Mean nearest-neighbour distance of SrTi2PbO6 (P4mm) as a function of strain along [110] under uniaxial stress

The question is this. At what strain along [110] under uniaxial stress does the mean nearest-neighbour distance of SrTi2PbO6 (P4mm) reach 2.066 Å, within 0.002 Å? We answer it with PBEsol calculations in VASP. Calculations can be run at -3, -1.5, 0, +1.5 and +3 %, and at no other setting.

To begin, we take 0 %. This yields 2.056 Å. So far the value is too low. Since stretching a crystal usually moves its atoms apart, the search moves to +1.5 %. The result is 2.066 Å. That is close enough to 2.066 Å. The search stops after two runs.